The goal is a band gap of 0.56 eV for MoS2 (P6_3/mmc), with a tolerance of 0.03 eV, and the setting we vary is the biaxial strain in the (0001) plane. Each run is a TASK calculation in GPAW 26.7.0. One thing to keep in mind: the structures were relaxed beforehand with a different method, rev-vdW-DF2. Runs exist for -1.5, 0, +1.5 and +3 %. Those are the only settings we can pick from.

The first run, at 0 %, gives 1.16 eV.

We're above the target, and from one run we can't see which way to go. The next run, at +3 %, gives 0.57 eV.

So the result falls within the tolerance, and the search is finished after two runs.